For Al6SbAs3P2 (Cm), the share of Al replaced by In giving a bulk modulus of 50.3 GPa, within 0.5 GPa, was sought. The runs used PBE in the unnamed plane-wave code. Runs were available for 16.7, 66.7, 83.3 and 100 %, and only for these.

Starting at 16.7 %, the calculation returned 64.6 GPa. The first run used a setting at one end of the range and gave a value that was too high. The search therefore moved to the only side left and tried 66.7 %, which gave 55.0 GPa. The last step went the right way but not far enough, so 83.3 %, further on, was run next. It gave 51.5 GPa. Moving in the same direction, the next run was at 100 %, which gave 48.9 GPa. Neither 83.3 % nor 100 % gave a result within the tolerance, although the target of 50.3 GPa lay between their results and no available setting lay between them. The closest result was 51.5 GPa, for 83.3 %. A straight line between the two results reached the target at about 91 %.